Finding the pressure at which CoGe (P2_13) reaches a target lattice parameter a

Which pressure gives CoGe (P2_13) a lattice parameter a of 4.5216 Å? We accept results within 0.0030 Å. The calculations use GPAW with r2SCAN. The choice is limited to 0, 2, 4, 6 and 8 GPa. A run at a setting in between is not possible.

The first run, at 6 GPa, gives 4.5352 Å.

With the value too high, and knowing that pressure usually shortens the lattice parameters, we choose 8 GPa. This run gives 4.5216 Å.

The result lies within the tolerance of the target value. We stop.